For ZrHfO4 (Pc), we look for the pressure that gives a density of 8.159 g/cm³ within 0.050 g/cm³. Each run is a calculation with PET-OMAD-S in UPET 0.3.1. Only the settings 0, 4, 8, 12 and 16 GPa can be used in the calculations.

Starting at 8 GPa, the value comes out as 8.502 g/cm³.

Because the current value is too high and pressure raises the density, the setting is moved accordingly. The run at 4 GPa gives 8.291 g/cm³.

A straight line through the last two runs reaches the target at about 1.5 GPa. The nearest available setting is 0 GPa, which gives 8.054 g/cm³.

No available setting meets the tolerance. The target of 8.159 g/cm³ falls between the results for the neighbouring settings 0 GPa and 4 GPa, and the closest result is that of 0 GPa, namely 8.054 g/cm³. Linear interpolation between the two places the target at about 1.8 GPa.

The following table records each of the preceding runs, arranged in the order in which they were made.

| pressure (GPa) | density (g/cm³) |
|---|---|
| 8 | 8.502 |
| 4 | 8.291 |
| 0 | 8.054 |